To find where the band gap of Cs2LiSbI6 (Fm-3m) equals 1.55 eV within 0.01 eV, we vary the pressure and calculate each setting with WC in SIESTA. We compute this quantity only at 0, 1.5, 3 and 6 GPa.

At 6 GPa, the calculation yields 1.40 eV.

Because the first run sits at an extreme setting and its value falls short of the target, every remaining candidate lies on one side. The next run uses 1.5 GPa and yields 1.55 eV. With this value inside the tolerance around the target of 1.55 eV, the search concludes.